Among 8 crystals of two elements, a crystal with a minimum direct gap of 3.373 eV within 0.100 eV is sought. The minimum direct gap is obtained for one candidate after another from PBEsol+U calculations in Elk. Prior to these calculations, all structures were relaxed with PBEsol.

Known values of the mean atomic mass for the candidates are as follows.

| candidate | structure | mean atomic mass (u) |
|---|---|---|
| ZnO | rock salt | 41 |
| BeS | zinc blende | 21 |
| ZnTe | zinc blende | 96 |
| ZnSe | zinc blende | 72 |
| ZnTe | P6_3mc | 96 |
| CdS | zinc blende | 72 |
| CaO | rock salt | 28 |
| ZnS | P6_3mc | 49 |

Previous results for crystals of two elements suggest that a higher mean atomic mass is mostly accompanied by a smaller minimum direct gap. The next candidate is chosen on this basis.

Starting with ZnO, the calculation yields a minimum direct gap of 2.343 eV. Since the result falls short of the target, the next candidate should have a lower mean atomic mass. This is BeS (21 u), which gives 5.530 eV. A linear estimate from the last two results places the target near a mean atomic mass of 35 u. The closest remaining candidate is CaO, at 28 u. Its result is 3.916 eV. Outcome: the target of 3.373 eV was not reached. Taken together with the guiding rule, the results so far place the wanted mean atomic mass between 28 u and 41 u. No candidate not yet tried has a value in that interval, and the search has accordingly been stopped. The closest value obtained was 3.916 eV, for CaO.